This brief records a search for the share of I replaced by H that brings the shear modulus of NaI (rock salt) to 10.24 GPa, to within 0.30 GPa, using PBEsol as implemented in VASP 6.6.1. Calculations are available only at the following settings: 0, 25, 50, 75 and 100 %.

At 0 %, the initial calculation yields 9.12 GPa. An extreme setting was used for the first run, and the resulting value fell short of the target. The remaining settings all lie on one side of it. Of these, 50 % came next and gave 10.34 GPa. With this result inside the tolerance, the search stops.